Target mean nearest-neighbour distance of ZrTiVN3 (P3m1) by varying the strain along [1-100] under uniaxial stress

We searched for the strain along [1-100] under uniaxial stress that brings the mean nearest-neighbour distance of ZrTiVN3 (P3m1) to 2.1180 Å within 0.0002 Å, using PBEsol in Quantum ESPRESSO 7.5. We can run at -1.6, -0.8, 0, +0.8 and +1.6 % and at no other setting.

The first run, at 0 %, gives 2.1168 Å.

With the value too low and given that stretching a crystal usually moves its atoms apart, the search continues at +0.8 %: 2.1173 Å.

A straight line through the last two runs reaches the target near +1.92 %. The nearest available setting, +1.6 %, gives 2.1179 Å.

This lies close enough to the target of 2.1180 Å, and the search is complete after three runs.